# Finding the right minimum optical phonon frequency among crystals that contain indium

We look for a minimum optical phonon frequency of 43 cm⁻¹, within 2 cm⁻¹, among 12 crystals that contain indium. The minimum optical phonon frequency is calculated with PBE in GPAW, one candidate at a time. Here is the bulk modulus of each candidate, as found in earlier calculations.

```
candidate    structure  bulk modulus (GPa)
AlInSbP           P3m1               52.99
AlInSbAs          P3m1               49.06
AlInSbP           Pmm2               54.84
In2BP3           I-4m2               78.90
MgZnIn4O8        F-43m              134.12
Sc2InN3         I4/mmm              185.86
Ga3InSb2As2       Cmm2               49.80
K2InTl           F-43m               14.32
AlGaIn2Sb4        Pmm2               42.43
GaInAs2            R3m               54.48
GaInSbAs          Pmm2               47.21
InAlSb2            R3m               43.37
```

Earlier results give us a rule of thumb for crystals that contain indium. When the bulk modulus is higher, the minimum optical phonon frequency is mostly higher too. This guides which candidate we try.

We start with AlInSbP (P3m1). The result is 48 cm⁻¹.

This is too high, so we go to a crystal with a lower bulk modulus. That is AlGaIn2Sb4, with 42.43 GPa. Its result is 42 cm⁻¹.

It meets the target within the tolerance. We have found our crystal.